**Finding the pressure that gives AlIr (CsCl type) a chosen density**

For AlIr (CsCl type), we search for the pressure that brings the density to 13.67 g/cm³, allowing a deviation of 0.02 g/cm³. All runs use r2SCAN in GPAW. Only the following settings are available for runs: 0, 1.5, 3 and 6 GPa.

A first calculation at 0 GPa yields 13.50 g/cm³. At this stage the value is too low. Physics helps with the next step: pressure raises the density. We therefore choose 3 GPa, which gives 13.66 g/cm³. That is within the tolerance, and the search is complete.